Finding a crystal with a chosen electronic permittivity among crystals that contain oxygen

The goal is to find which of 13 crystals that contain oxygen has an electronic permittivity of 3.70, within 0.10. The electronic permittivity is calculated with r2SCAN+D4 in the unnamed plane-wave code, one candidate at a time. Earlier calculations provide the band gap of all candidates. These values are listed below.

```
candidate	structure	band gap (eV)
Ga4CN2O	I-42m	2.04
MgO	wurtzite	4.25
SrMg2O3	Immm	4.13
BiO2	C2/c	1.66
SrCa2O3	Immm	3.41
SrBi2O6	P-31m	1.80
RbBrO3	R3m	4.34
Al4CN2O	I-42m	2.48
SrSiO3	cubic perovskite	3.87
Ga2O3	C2/m	3.10
Ca2SiO4	I4/mmm	4.92
MgSiO3	Cmcm	6.12
LaAlO3	R-3c	4.40
```

Earlier results for crystals that contain oxygen show a trend. Those with a larger band gap mostly have a lower electronic permittivity. We use this to guide the choice. I started with MgSiO3. The calculation gives 3.18. This result is too low. So the next candidate should have a smaller band gap. I chose Ca2SiO4, with a band gap of 4.92 eV. It gives 3.50. Following a linear estimate, the target should lie at a band gap of about 4.17 eV. No remaining crystal is closer to this than SrMg2O3, at 4.13 eV. Its result is 3.27. With SrMg2O3, the search moved in the wrong direction. This goes against the rule of thumb. Other things besides the band gap must matter. The next step follows. Since the value is too low, the search moves to a smaller band gap. The next candidate is SrCa2O3, with 3.41 eV. It gives 3.53. I drew a straight line through the last two results. It meets the target at a band gap of roughly 2.94 eV. Ga2O3 is nearest to this, with 3.10 eV, and gives 3.76. The target of 3.70 is met within the tolerance. The search over crystals took five runs.